Finding the share of Pb replaced by Sr that gives CsPbCl3 (cubic perovskite) the desired band gap

The search described below seeks the share of Pb replaced by Sr at which CsPbCl3 (cubic perovskite) has a band gap of 3.947 eV, within 0.200 eV, with every run done with r2SCAN in VASP 6.6.1. Runs are available at 0, 33.3, 66.7 and 100 % and at no other settings, which means the setting in question can only be one of these.

Starting at 66.7 %, the calculation gives 4.986 eV. As the result is too high and the direction of change is not yet known, the next run is placed at 100 %, which yields 5.749 eV. A linear estimate from the last two results places the target near 21 %. The closest setting available is 33.3 %, where the value is 3.829 eV. That is close enough to 3.947 eV to fall within the tolerance, and no further runs were needed.